We ask at which pressure the maximum zone-centre phonon frequency without LO shift of NbC (rock salt) reaches 550 cm⁻¹, within 1 cm⁻¹, and answer this with PBEsol calculations in Quantum ESPRESSO. Runs are available at 0, 1.5, 3 and 4.5 GPa and at no other settings.

Our first calculation was done at 1.5 GPa. It yields 548 cm⁻¹. This is too low, and a single run does not tell us which way to go, so we made a second run at 0 GPa. It gives 543 cm⁻¹. The last step went the wrong way, so the next run is on the other side, at 4.5 GPa. It gives 558 cm⁻¹. Since the target falls between the values obtained at 1.5 GPa and 4.5 GPa, the next run was placed at 3 GPa, which yields 553 cm⁻¹. The target of 550 cm⁻¹ is bracketed by the results for 1.5 GPa and 3 GPa, adjacent settings, but both miss the tolerance. The best available choice is 1.5 GPa, giving 548 cm⁻¹. Drawing a straight line between the two results, the target would be reached at about 2.1 GPa.

The table below lists all of the runs described above, in the order in which they were carried out.

```
pressure (GPa)  max. phonon at Γ, no LO shift (cm⁻¹)
1.5                                              548
0                                                543
4.5                                              558
3                                                553
```